**Finding the biaxial strain in the (001) plane at which WO3 (P4/nmm) reaches a wanted volume per atom**

This search targets a volume per atom of 13.56 Å³ (within 0.02 Å³) for WO3 (P4/nmm), varying the biaxial strain in the (001) plane. All runs use PBEsol in CP2K 2026.2. Runs can be performed at -1.5, -0.75, 0, +0.75 and +1.5 %, but not at any intermediate setting.

We start at +0.75 %, which gives 13.85 Å³. Because stretching a crystal usually gives it more volume, a value that is too high points toward 0 %. That run gives 13.73 Å³. Fitting a straight line to the last two runs gives about -1.06 %. Running at -0.75 %, the nearest setting, yields 13.62 Å³. Drawing a straight line through the latest two points puts the target near -1.16 %. At -1.5 %, the closest setting, the result is 13.52 Å³. The search ends without a match. Results for -1.5 % and -0.75 %, two adjacent settings, enclose 13.56 Å³ but both miss the tolerance. We report -1.5 %, at 13.52 Å³, as the closest, and estimate from a straight line that the target would be reached at about -1.20 %.